At which pressure does the volume per atom of HfN (rock salt) reach 11.340 Å³, within 0.020 Å³? Calculations with PBEsol in GPAW answer this. The possible settings are 0, 3, 6 and 12 GPa. Values between them were not calculated.

At 0 GPa, the first result is 11.444 Å³. So far the value was too high. The search moved to 3 GPa because pressure lowers the volume per atom. This run gave 11.329 Å³. This is within the tolerance, and the search ended.